The search covers 13 crystals of space group P3m1. Target: a basal-plane phonon-limited resistivity at 300 K of 14.79 μΩ cm, tolerance 3.00 μΩ cm. Each candidate is calculated separately with r2SCAN in the unnamed code. Fermi velocity for each candidate, from earlier calculations:

| candidate | mean Fermi velocity (×10⁵ m/s) |
|---|---|
| TiTaCN | 4.2 |
| InNiAuSn | 7.9 |
| TiNbN | 3.3 |
| WMoB | 6.1 |
| HfNbSi | 4.7 |
| AlCuIr | 6.0 |
| NiTeSe | 5.2 |
| HfNbN | 4.1 |
| AlNiCu | 5.2 |
| ZrNbN | 4.1 |
| NbVN2 | 2.8 |
| TaMoAsC | 3.0 |
| ZrHfAsC | 3.3 |

The choice of candidate follows a trend seen in earlier results for crystals of space group P3m1. There, a higher Fermi velocity mostly comes with a lower basal-plane phonon-limited resistivity at 300 K.

Candidate 1: InNiAuSn. Result: 6.97 μΩ cm. Since the value falls short of the target, WMoB is chosen next for its lower Fermi velocity of 6.1 ×10⁵ m/s. Result: 14.46 μΩ cm. WMoB meets the target with 14.46 μΩ cm, after two runs.